The surface energy across films with (001) faces and the search for a chosen value

Calculations with PBE in GPAW are used to search 11 films with (001) faces for one whose surface energy comes to 1.212 J/m², allowing a deviation of 0.060 J/m², with one candidate calculated at a time.

The mean nearest-neighbour distance of each candidate, known from earlier calculations, is listed in the following table.

| candidate | crystal structure | film | mean nearest-neighbour distance (Å) |
|---|---|---|---|
| NbNO(001) | P2_1/c | 7.7 Å | 1.9065 |
| PdGe(001) | Pnma | 12.7 Å | 2.5206 |
| Ag2Pd(001) | Immm | 13.0 Å | 2.8307 |
| VB(001) | Cmcm | 5.9 Å | 1.9649 |
| Ru2SiGe(001) | P2_1 | 9.7 Å | 2.4159 |
| BaSi(001) | Cmcm | 10.4 Å | 2.9014 |
| AuSn4(001) | Ccce | 10.0 Å | 2.8224 |
| Nb4N5(001) | I4/m | 8.6 Å | 2.0625 |
| Au2Pd(001) | I4/mmm | 17.8 Å | 2.8383 |
| Co2SiGe(001) | P2_1 | 4.5 Å | 2.2944 |
| MnSi(001) | P2_13 | 4.5 Å | 2.3623 |

For films with (001) faces, earlier results indicate that a larger mean nearest-neighbour distance mostly comes with a lower surface energy. This relation is used to direct the search.

1. The first candidate is Ru2SiGe(001), and its surface energy is calculated to be 2.090 J/m².
2. Because the value exceeds the target, AuSn4(001) is tried next, since its mean nearest-neighbour distance of 2.8224 Å is larger. It returns 0.410 J/m².
3. The last two results, joined by a straight line, point to a mean nearest-neighbour distance of about 2.6283 Å. The search therefore continues with PdGe(001), whose mean nearest-neighbour distance of 2.5206 Å is the closest among those left, and obtains 1.198 J/m².

This crystal is therefore the one that was sought, and the search ends here.